For Ti8C5 (R-3m), we look for the biaxial strain in the (0001) plane that gives a density of 4.588 g/cm³ within 0.010 g/cm³. Each run is a calculation with PBEsol in VASP 6.6.1. Calculations can be carried out only at the following settings: -1.5, 0, +1.5 and +3 %.

A first calculation is made at 0 %. The result is 4.686 g/cm³.

The value obtained so far is too high. Since stretching a crystal usually lowers its density, the next run uses +1.5 %, which gives 4.586 g/cm³.

With this value the target of 4.588 g/cm³ is met within the tolerance, and the search is finished.

Exactly 4.588 g/cm³ would be expected at about +1.47 %, by interpolation between the runs.